The task: find the pressure that gives Zn2CdP2 (P-42m) a lattice parameter c of 5.704 Å, within 0.010 Å. We use WC in SIESTA 5.4.2. Only the settings 0, 5, 10 and 15 GPa are available for a run, and the search stays within them.

A first run at 0 GPa returns 5.869 Å.

The current result is too high. Since pressure usually shortens the lattice parameters, the next run moves to 10 GPa, which gives 5.703 Å.

That is close enough to the target of 5.704 Å, and the search ends here.